Among 11 crystals with the zinc-blende structure, which reaches a band gap of 1.039 eV to within 0.080 eV? Unnamed-code calculations with r2SCAN+D3(BJ), one candidate at a time, will tell.

The mean atomic mass of each candidate, known beforehand, is listed below.

| candidate | mean atomic mass (u) |
|---|---|
| CdS | 72 |
| BN | 12 |
| BeSe | 44 |
| ZnS | 49 |
| AgCl | 72 |
| AlSb | 74 |
| AlAs | 51 |
| InAs | 95 |
| GaP | 50 |
| SiC | 20 |
| ZnSe | 72 |

Earlier results for crystals with the zinc-blende structure show that those with a higher mean atomic mass mostly have a smaller band gap. This guides the choice of candidates.

The first candidate is AgCl, with a band gap of 1.621 eV. Since that is too high, InAs, with a higher mean atomic mass of 95 u, is next. Result: 0.163 eV. Linear estimate: mean atomic mass ≈ 81 u. Closest remaining candidate: AlSb, at 74 u. Result: 1.484 eV. The search stops here. To reach the target of 1.039 eV, the crystal should have a mean atomic mass between 74 u and 95 u. No untried candidate lies in this window. The nearest value came from AlSb: 1.484 eV.